### Search among crystals that contain aluminium for a target mean nearest-neighbour distance

The question was which of 11 crystals that contain aluminium has a mean nearest-neighbour distance of 2.5256 Å, within 0.0300 Å. We calculated the mean nearest-neighbour distance for one candidate at a time with PBE in GPAW 26.7.0. The table below gives the known mean atomic mass of each candidate.

| candidate | structure | mean atomic mass (u) |
|---|---|---|
| InAlSb2 | R3m | 96.33 |
| AlI3O9 | P6_3 | 42.44 |
| Al2CuAg | Heusler | 56.34 |
| AlGaIn2Se4S2 | P1 | 70.63 |
| Al8Cu3Pt | C222 | 50.13 |
| AlAs | zinc blende | 50.95 |
| AlCo3 | Cu3Au type | 50.95 |
| LuAlSn | Imma | 106.89 |
| Al3Co2Cu3 | P-6m2 | 48.68 |
| Al2CuAg | Cm | 56.34 |
| LuAlO3 | R3m | 49.99 |

We used a trend from earlier results for crystals that contain aluminium: those with a higher mean atomic mass mostly have a larger mean nearest-neighbour distance. For InAlSb2, the first candidate, the result was 2.7321 Å. Since the result was too high, we chose AlGaIn2Se4S2, with a lower mean atomic mass (70.63 u). Its result was 2.5122 Å. This crystal met 2.5256 Å, which ended the search after two runs.